The task is to find the biaxial strain in the (0001) plane at which Zr3HfC3N (R3m) has a volume per atom of 12.386 Å³, within 0.020 Å³. The runs use PET-OMAD-S in UPET 0.3.1. At settings other than 0, +0.8, +1.6 and +2.4 %, no runs are possible.

Starting at +0.8 %, the result is 12.502 Å³.

Known from physics: stretching a crystal usually gives it more volume. With the current value too high, the search moves to 0 % and obtains 12.374 Å³.

Since this lies within the tolerance of the target value, no further runs are needed.